At which share of Sn replaced by Ga does the lattice parameter b of SiSn (Cm) come to 4.10 Å, to within 0.01 Å? We answer this question with PBEsol calculations in the unnamed code. The search is restricted to the settings at which runs can be performed, namely 0, 6.25, 12.5 and 25 %.

We begin at 25 %, which yields 4.03 Å. The first run was placed at one end of the range of settings, and its result came out too low. Only settings on one side are left to try, so the search moves to 12.5 %, which gives 4.10 Å. This lies within the tolerance of the target, and the search ends here after two runs.